Adjusting biaxial strain in the (10-10) plane to reach a set density for TaMoN2 (P6_3/mmc)

Aim: find the biaxial strain in the (10-10) plane at which TaMoN2 (P6_3/mmc) has a density of 12.372 g/cm³, within 0.030 g/cm³. Calculations with r2SCAN in VASP. Settings that can be run are limited to -1.5, -0.75, 0, +0.75 and +1.5 %.

Run 1, at 0 %, gives 12.119 g/cm³.

So far the value is too low. The next run uses -1.5 %, chosen because stretching a crystal usually lowers its density. It gives 12.375 g/cm³.

That meets the target 12.372 g/cm³ within tolerance. Search stopped after two runs.

Interpolation between runs puts exactly 12.372 g/cm³ at about -1.482 %.